This part asks at which biaxial strain in the (0001) plane the band gap of HfS2 (CdI2 type) comes to 0.798 eV, with a tolerance of 0.030 eV. To answer this, calculations were run with LDA in Quantum ESPRESSO. No settings other than -3, -1.5, 0, +1.5 and +3 % can be used in the calculations.

The value at 0 %, the first setting tried, is 0.613 eV. This is lower than the target. To see which direction helps, a second run is made at -3 %, with a result of 0.264 eV.

Drawing a straight line through the last two results puts the target at about +1.6 %. The closest available setting is +1.5 %, and there the value is 0.714 eV. From the last two runs, a straight line would reach the target near +2.3 %. Since the nearest available setting is +3 %, the next run uses it and gives 0.808 eV. This meets the target of 0.798 eV within the tolerance, and the search ends.